Calculations with PW91, run in SIESTA, are made one candidate at a time to find which of 11 crystals that contain zinc reaches a Fermi velocity of 2.236 ×10⁵ m/s, within 0.300 ×10⁵ m/s.

The known values of the mean atomic mass for all candidates are as follows.

| candidate | mean atomic mass (u) |
|---|---|
| LiZnPd2 (Heusler) | 71.3 |
| ZnPd (P4/mmm) | 85.9 |
| ZnCdPt2 (P4/mmm) | 142.0 |
| MnZn (CsCl type) | 60.2 |
| ZnPtAs2 (R3m) | 102.6 |
| ZnCrFeNi (P4mm) | 58.0 |
| LaZnPt2 (P4/mmm) | 148.6 |
| ZnCdAsCl (P-6m2) | 72.0 |
| ZnNiCuPd (F-43m) | 73.5 |
| ZnNiS2 (C2/m) | 47.0 |
| ZnRe (CsCl type) | 125.8 |

Earlier results indicate that, for crystals that contain zinc, the Fermi velocity is mostly higher where the mean atomic mass is higher. The choice of candidates follows this pattern.

The first candidate is ZnRe, and its Fermi velocity comes out as 5.613 ×10⁵ m/s. This is too high, so a crystal with a lower mean atomic mass is tried next: ZnPd, whose mean atomic mass is 85.9 u. It gives 11.241 ×10⁵ m/s. Against expectation, ZnPd gives a value further from the target, so the mean atomic mass is only part of the picture. The search continues. Since the value is too high, we turn to ZnNiS2, with a lower mean atomic mass of 47.0 u. The result is 2.467 ×10⁵ m/s. This crystal meets the target within the tolerance, which ends the search after three runs.